## A step-by-step search among crystals that contain zirconium for a target volume per atom

Here is our question. Which of 13 crystals that contain zirconium has a volume per atom of 9.59 Å³, within 0.30 Å³? We calculate the volume per atom for one candidate at a time, using r2SCAN in the unnamed plane-wave code.

The table below lists the mean atomic mass of every candidate. These values are already known.

```
candidate            mean atomic mass (u)
MgZrAl2O6 (P4/mmm)                  26.55
ZrCr2N3 (I4/mmm)                    39.54
ZrTiSi (P-62m)                      55.73
CeZr3O8 (Pm-3m)                     45.15
Zr3HfNb4N8 (P-6m2)                  58.49
ZrNbCN (P4mm)                       52.54
Zr2Mo2SiC3 (P6_3mc)                 54.81
Zr3N (P6_322)                       71.92
MgZrTiO5 (Cmc2_1)                   30.42
ZrSiGe2O6 (Pmm2)                    36.06
ZrWO5 (Amm2)                        50.72
ZrTaNbSi6 (P2)                      59.29
ZrHfAlN3 (I4mm)                     56.45
```

Earlier results for crystals that contain zirconium show a trend. Those with a higher mean atomic mass mostly have a larger volume per atom. We use this to guide our choice.

The search starts at ZrCr2N3. There the volume per atom is 10.25 Å³.

This result is too high. So we pick a crystal with a lower mean atomic mass. We choose ZrSiGe2O6, whose mean atomic mass is 36.06 u. It gives 12.35 Å³.

Here the rule of thumb fails. ZrSiGe2O6 moved us away from the target. The mean atomic mass does not explain everything. We continue. To bring the value down, a candidate with a lower mean atomic mass is needed. MgZrAl2O6, whose mean atomic mass is 26.55 u, gives 9.49 Å³.

So this crystal matches the target of 9.59 Å³. We can stop the search now.